The maximum zone-centre phonon frequency without LO shift of crystals that contain tin: looking for a target value

The question in this section is which of 8 crystals that contain tin has a maximum zone-centre phonon frequency without LO shift of 538 cm⁻¹, to within 30 cm⁻¹. The maximum zone-centre phonon frequency without LO shift was calculated one candidate at a time with LDA in VASP 6.6.1. The following table shows the bulk modulus of each candidate, which was obtained in earlier calculations.

| candidate | bulk modulus (GPa) |
|---|---|
| YSn3 (Cu3Au type) | 70.36 |
| ZnSnN2 (P2_1/c) | 147.29 |
| SnO2 (fluorite) | 225.50 |
| GeSnO4 (Cmmm) | 230.21 |
| SnC (zinc blende) | 142.54 |
| Hf2SiSnO8 (I-4m2) | 226.57 |
| PdSn2 (fluorite) | 101.46 |
| Ni2AuSn (Heusler) | 189.94 |

For crystals that contain tin, earlier results suggest that a higher bulk modulus usually goes with a higher maximum zone-centre phonon frequency without LO shift. This trend helped to decide which candidate to try next.

The first candidate is Ni2AuSn, and its maximum zone-centre phonon frequency without LO shift comes out as 204 cm⁻¹.

As this is too low, a crystal with a higher bulk modulus was needed, and GeSnO4, at 230.21 GPa, gives 796 cm⁻¹.

Based on a straight line through the last two results, the bulk modulus needed is about 212.66 GPa. The closest remaining candidate is SnO2 (225.50 GPa), giving 530 cm⁻¹.

As this falls within the tolerance, this crystal is the one sought, and no further crystals were examined.